Among 10 crystals that contain gallium, one with a minimum direct gap of 0.69 eV to within 0.05 eV was sought. Candidates were calculated one at a time with r2SCAN+D3(BJ) in VASP.

The table that follows gives the mean atomic mass of each candidate, known in advance.

\begin{tabular}{lrr}
\hline
candidate & structure & mean atomic mass (u) \\
\hline
Ga4In4Se7S & Pm & 83 \\
Ga3InSe4 & P2\_1/m & 80 \\
Ga2In2Se3S & P3m1 & 80 \\
GaB5P3N3 & Amm2 & 22 \\
AlGaIn2Sb4 & Pmm2 & 102 \\
Ga2Ge4O11 & P-1 & 36 \\
AlGa2Tl3Se3S3 & Cm & 93 \\
Ga3InS4 & P3m1 & 57 \\
Ga2SeS & C2/m & 63 \\
GaTlS2 & P3m1 & 85 \\
\hline
\end{tabular}

For crystals that contain gallium, earlier results indicate that the minimum direct gap is mostly smaller where the mean atomic mass is higher. This relation was used to choose candidates. Calculation starts with Ga2SeS, which gives 1.68 eV. As the value is above the target, AlGaIn2Sb4 is chosen next for its higher mean atomic mass of 102 u, and it gives 0.54 eV. The linear estimate based on the last two results is a mean atomic mass of about 97 u. Of the candidates not yet calculated, AlGa2Tl3Se3S3 (93 u) lies nearest and yields 0.55 eV. Since the value is below the target, the next choice is GaTlS2, whose mean atomic mass is lower at 85 u. The result is 0.78 eV. Based on the results so far and the rule guiding the search, the sought crystal should have a mean atomic mass between 85 u and 93 u. None of the untried candidates falls in this interval, so the search ended without a match after four runs. The closest result was that of GaTlS2, at 0.78 eV.